At which biaxial strain in the (001) plane does the in-plane stress of LuNbSi2O8 (I-4m2) come to −5.1 GPa, within 1.0 GPa? The question was answered with PBE calculations carried out in CP2K 2026.2. Runs are available at -3, -1.5, +1.5 and +3 % and at no other settings, which means the setting in question can only be one of these.

A first calculation at +3 % yields 8.5 GPa.

It is known that more stretching needs more tensile stress. With the current value too high, this pointed the search toward −1.5 %, and the run there gave −5.6 GPa.

This satisfies the tolerance, and the search is complete.

Between the runs, a value of exactly −5.1 GPa would correspond to about −1.34 %.